Which of 11 crystals that contain silicon has an estimated Vickers hardness of 23 GPa, within 1 GPa? The estimated Vickers hardness is calculated with PET-OMat-S in UPET, one candidate at a time.

Values of the volume per atom from earlier calculations are collected below for all candidates.

| candidate | volume per atom (Å³) |
|---|---|
| SiGe4SnN8 (R3m) | 10.5 |
| Si6Ge3C (Cm) | 19.1 |
| Ge2SiN4 (Cc) | 11.0 |
| SiC (P6_3mc) | 10.5 |
| Si9Ge2Sn (Cm) | 22.0 |
| Si2SnC (Pmm2) | 17.9 |
| Si2GeC3 (P6_3mc) | 11.0 |
| Si5Ge3 (Amm2) | 21.5 |
| Si8GeSn3 (P1) | 24.0 |
| Si4GeC3 (P-4m2) | 12.6 |
| Si3GeSn2N8 (Pm) | 12.8 |

Guiding the choice here is a trend from earlier results for crystals that contain silicon, in which a larger volume per atom mostly comes with a lower estimated Vickers hardness.

The search begins with Si4GeC3, which gives 12 GPa. SiGe4SnN8 follows, as its volume per atom of 10.5 Å³ is smaller and the last result was too low. The result is 23 GPa. This is within the tolerance of the target, so this crystal is the one sought.